Finding the pressure that gives Sc8AlInN10 (R-3m) a target change in volume per atom

At which pressure does the change in volume per atom of Sc8AlInN10 (R-3m) come to −5.298 %, within 0.200 %? To answer this, PBE calculations are run in VASP at several settings. The set of settings for which runs can be carried out is fixed to 3, 6, 9 and 12 GPa.

Starting at 3 GPa, the calculation returns −1.452 %. Because the first run was made at an extreme setting and came out too high, every remaining choice lies on one side of it. The workflow therefore moves to 9 GPa, and this run returns −4.071 %. A straight line through the last two runs reaches the target at about 11.8 GPa. The nearest available setting is 12 GPa, which gives −5.258 %. That is close enough to the target of −5.298 %, and the search stops after three runs.